# Worked example: which of the crystals of space group P-4m2 has the wanted band gap

Exercise: search 10 crystals of space group P-4m2 for a band gap of 0.8 eV. The tolerance is 0.1 eV. We calculate one candidate at a time with PBEsol+D3 in GPAW.

For each candidate, the volume per atom is known from earlier work. We list them here.

| candidate | volume per atom (Å³) |
|---|---|
| GaAlAs2 | 22.6 |
| AlInAs2 | 24.9 |
| LiAlS2 | 17.7 |
| Ga2SbP | 23.9 |
| GaAlSb2 | 28.4 |
| GaAl3N4 | 10.7 |
| GaAlP2 | 20.3 |
| GeC3 | 8.5 |
| Al2PN | 14.7 |
| In2BiSb | 35.1 |

We can use a trend found in earlier results for crystals of space group P-4m2. In these crystals, the band gap is mostly smaller where the volume per atom is larger. That guides our choice.

A first calculation for In2BiSb yields a band gap of 0.0 eV.

The last result lies below the target. We pick GaAlSb2, since its volume per atom of 28.4 Å³ is smaller. Its result is 0.5 eV.

We are below the target. We therefore move to a smaller volume per atom. The candidate AlInAs2 has 24.9 Å³ and gives 0.8 eV.

The tolerance is met. We have found the crystal after three runs.